### Choosing the pressure for a target band gap in Se2C (Pa-3)

The task is to find the pressure at which the band gap of Se2C (Pa-3) reaches 2.234 eV, within 0.020 eV. We answer this with r2SCAN+rVV10 calculations in VASP 6.6.1. Runs can only be done at the following settings: 0, 0.5, 1, 1.5 and 2 GPa.

Our starting point is 0 GPa, with a result of 2.596 eV. The first run used the setting at one end of the range, and its result was already too high. That leaves only the settings on one side, so the next run uses 0.5 GPa, which gives 2.479 eV. A linear estimate from the last two runs points to about 1.55 GPa. We take 1.5 GPa, the closest available setting, and get 2.305 eV. Drawing a straight line through the last two results, the target lies near 1.91 GPa. The nearest available setting, 2 GPa, gives 2.233 eV. This is within the tolerance of the target, so the search stops here.